Setting the minimum direct gap of SiSnC2 (P3m1) by varying the biaxial strain in the (0001) plane

Which biaxial strain in the (0001) plane gives SiSnC2 (P3m1) a minimum direct gap of 1.877 eV, allowing 0.005 eV? The answer comes from calculations with PBE, run in VASP. Runs can only be done at -1.5, -1, -0.5 and 0 %. Nothing in between is available.

Starting at −1 %, the calculation returns 1.846 eV.

The first value lies below the target. Which way to move is not yet known, so a second run follows at −1.5 %, with 1.803 eV.

From a linear estimate through the last two points, the target lies near −0.64 %. The closest available setting, −0.5 %, yields 1.879 eV.

The target of 1.877 eV is met within the tolerance, and the search finishes after three runs.